The question is which of 12 films with (001) faces has an ionisation energy of 4.8 eV, within 0.1 eV. The ionisation energy is calculated with HSE06@PBE in GPAW 26.7.0, one candidate at a time. The calculations start from structures relaxed earlier with r2SCAN.

The band gap of each candidate, known from earlier calculations, is listed below.

| candidate | crystal structure | film | band gap (eV) |
|---|---|---|---|
| CsI3(001) | Pnma | 10.1 Å | 2.764 |
| PbS(001) | rock salt | 8.9 Å | 1.480 |
| BaO2(001) | I4/mmm | 3.4 Å | 4.382 |
| Na4ZnCdS4(001) | I222 | 16.3 Å | 3.119 |
| MgGeO3(001) | Pnma | 5.0 Å | 3.929 |
| CaI2(001) | Pnnm | 6.8 Å | 4.494 |
| Al2Ga2GeO8(001) | C2/m | 22.9 Å | 3.371 |
| MgSe(001) | rock salt | 10.9 Å | 2.929 |
| MgC2(001) | I4/mmm | 14.1 Å | 3.341 |
| PbTe(001) | rock salt | 16.1 Å | 1.223 |
| BaO(001) | rock salt | 11.0 Å | 3.306 |
| Pb2TeSe(001) | C2/m | 14.5 Å | 0.951 |

For films with (001) faces, earlier results show that a larger band gap mostly goes with a higher ionisation energy, and this guides the choice.

Starting with MgSe(001), the result is 5.9 eV. Too high. Moving to a smaller band gap, the next candidate is PbS(001) (1.480 eV), which gives 4.8 eV. This is the crystal in question, and no further candidates need be examined.